Matching a desired maximum zone-centre phonon frequency without LO shift across crystals that contain copper

The aim is to identify one of 14 crystals that contain copper with a maximum zone-centre phonon frequency without LO shift of 179 cm⁻¹, accurate to 10 cm⁻¹, and SevenNet-l3i5 calculations in SevenNet are carried out candidate by candidate. The table below lists the volume per atom of each candidate, taken from earlier calculations.

```
candidate    structure  volume per atom (Å³)
Cu3Pt       Cu3Au type                 12.91
CoCu3Pt3          Imm2                 13.48
Ni2CuAuSn4        P2/m                 19.35
Cu2Ir2W3Mo          Pm                 14.69
TaAl2Cu         P4/mmm                 14.85
ZnCu3F8           Cmmm                 11.76
Cu3Rh3Sn2         R-3m                 15.25
Mg3Cu2O5        I4/mmm                  9.57
AlCu         CsCl type                 13.31
CrCuF4            Cmmm                 13.18
ZnCuO2          Pmc2_1                 12.09
CuAgIrRu          P4mm                 14.80
Al4CuRu         P2_1/m                 16.02
CuBiTe2           P3m1                 33.08
```

Earlier results for crystals that contain copper point to a common trend: where the volume per atom is larger, the maximum zone-centre phonon frequency without LO shift is mostly lower. This relation guided the choice of candidates.

Calculated first, TaAl2Cu has a maximum zone-centre phonon frequency without LO shift of 366 cm⁻¹. Because the last value is too high, Al4CuRu is chosen next for its larger volume per atom of 16.02 Å³, yielding 386 cm⁻¹. The result for Al4CuRu has moved away from the target, contrary to the rule of thumb, so the volume per atom is evidently not all that matters. As the result exceeds the target, the search turns to a crystal with a larger volume per atom, namely Ni2CuAuSn4 (19.35 Å³), and obtains 224 cm⁻¹. As the result exceeds the target, the search turns to a crystal with a larger volume per atom, namely CuBiTe2 (33.08 Å³), and obtains 176 cm⁻¹. The crystal thus satisfies the requirement, and the search concluded after four runs.